# Which of the crystals that contain oxygen has the wanted band gap

Problem: find a crystal among 11 crystals that contain oxygen with a band gap of 2.44 eV, within 0.06 eV. Method: calculate the band gap with HSE06@PBE in GPAW 26.7.0, candidate by candidate. The geometry of each crystal was taken from a previous relaxation with rev-vdW-DF2. For all candidates, the mean atomic mass is known in advance:

\begin{tabular}{lrr}
\hline
candidate & structure & mean atomic mass (u) \\
\hline
CdSnO2 & P4/nmm & 65.78 \\
ZnGeO2 & Cm & 42.50 \\
ZrGeO3 & I4/m & 42.37 \\
Bi2TeO2 & R3m & 115.51 \\
ZnO & zinc blende & 40.69 \\
MgPbO2 & P4/nmm & 65.88 \\
WMoO6 & Pmn2\_1 & 46.97 \\
ZnSnO2 & Aem2 & 54.02 \\
LiHO & P4/nmm & 7.98 \\
PtGeO2 & P4mm & 74.93 \\
Ge3Sn5O8 & Cm & 58.71 \\
\hline
\end{tabular}

For crystals that contain oxygen, earlier results show that mean atomic mass and band gap mostly move in opposite directions: a higher mean atomic mass usually means a smaller band gap. The choice follows from this.

We begin with CdSnO2. Its band gap comes out as 1.50 eV. Since the value is too low, we choose ZnGeO2, whose mean atomic mass is lower, at 42.50 u. Its result is 2.93 eV. The linear estimate from the last two results is a mean atomic mass of about 50.48 u. Of the crystals left, WMoO6, at 46.97 u, is nearest, and it gives 2.84 eV. Too high. A higher mean atomic mass should help, so the next candidate is ZnSnO2, with a mean atomic mass of 54.02 u. It gives 2.39 eV. This is the crystal we were looking for, so the search ends here.